Which of the crystals that contain silicon comes closest to the wanted band gap

The question here is which of 10 crystals that contain silicon has a band gap of 3.94 eV, within 0.10 eV, where the band gap is calculated with r2SCAN in VASP one candidate at a time.

The mean atomic mass is already known for every candidate and is listed below.

| candidate | mean atomic mass (u) |
|---|---|
| WSiGe (Cm) | 94.9 |
| AlSiCN (P3m1) | 20.3 |
| TaSi4C5 (P3m1) | 35.3 |
| SiS2 (rutile) | 30.7 |
| Be2SiSnSb3As (P1) | 75.6 |
| NbWSi3C5 (P3m1) | 42.1 |
| Ta3Si (P4_2/n) | 142.7 |
| ZnSiCl6 (R-3) | 38.3 |
| RhSi (Pnma) | 65.5 |
| Zn2Si2SbAsP2 (P1) | 55.7 |

Earlier results for crystals that contain silicon show that those with a higher mean atomic mass mostly have a smaller band gap, and this guides which candidate to try next. The search begins with ZnSiCl6, at 2.90 eV. Because the result is too low, we choose AlSiCN next, whose mean atomic mass of 20.3 u is lower. Its value is 3.88 eV. This crystal meets the tolerance, and the search closes after two runs.